We look among 8 crystals of three elements for one with a formation energy of -0.5435 eV/atom, within 0.1000 eV/atom. The candidates are calculated one after the other with PW91, using SIESTA 5.4.2. Previous calculations provide the mean nearest-neighbour distance of each candidate, and the table below gathers them together.

```
candidate,structure,mean nearest-neighbour distance (Å)
NbRu6Mo,P4/mmm,2.7220
Li4Zr3Ti,I4mm,2.9872
MnFeNi2,Pmmm,2.5114
NaTiO3,P4mm,1.9767
WMoO6,Fm-3m,1.9138
Cd4HgSe5,R3m,2.6882
Ni3Cu3Sn2,R-3m,2.5966
Sc2Si2O7,C2/m,1.7268
```

For crystals of three elements, previous results indicate that the formation energy is mostly higher where the mean nearest-neighbour distance is larger. The search makes use of this when choosing the next crystal.

We start with NaTiO3. Its formation energy is -2.4009 eV/atom.

That is too low, so the next candidate is a crystal with a larger mean nearest-neighbour distance: Cd4HgSe5, whose mean nearest-neighbour distance is 2.6882 Å. It gives -0.5718 eV/atom.

That matches the target, -0.5435 eV/atom, and the search ends here.